Question: at what biaxial strain in the (001) plane does the density of BaZrTe6 (Amm2) reach 6.928 g/cm³, within 0.030 g/cm³? I answered this with PBE+D3(BJ) calculations in VASP. The setting can only take the values -3, -1.5, 0, +1.5 and +3 %.

At +1.5 % the result is 6.637 g/cm³. The last value is too low, and stretching a crystal usually lowers its density. The next setting is therefore −1.5 %, with a result of 6.948 g/cm³. That is within the tolerance of the target, so the search stops here after two runs.